Out of 11 crystals of space group R3m that contain nitrogen, which one has a formation energy of −0.78 eV/atom, to within 0.03 eV/atom? I calculated the candidates one by one with MACE-MPA-0 in MACE. Earlier calculations give the volume per atom for every candidate, listed below.

```
candidate  volume per atom (Å³)
In8As4P3N                 26.43
ZrTi2NbN4                 10.57
ZnSiN2                    10.86
Al4Sb2PN                  21.82
Al4SbAs2N                 21.30
NbMoCN                    10.73
ZrTaSiN                   14.66
TiVCN                      9.26
ZrVSiN                    13.63
HfAlCN                    10.84
AlB4N5                     6.85
```

In crystals of space group R3m that contain nitrogen, the volume per atom and formation energy have tended to move together in earlier results: a larger volume per atom mostly means a higher formation energy. That guides the search.

I started with In8As4P3N, whose formation energy comes out as −0.14 eV/atom. This is too high. Going to a smaller volume per atom leads to ZrTaSiN, at 14.66 Å³, which gives −0.77 eV/atom. With this result the crystal counts as a match for −0.78 eV/atom, and no further candidates need to be checked.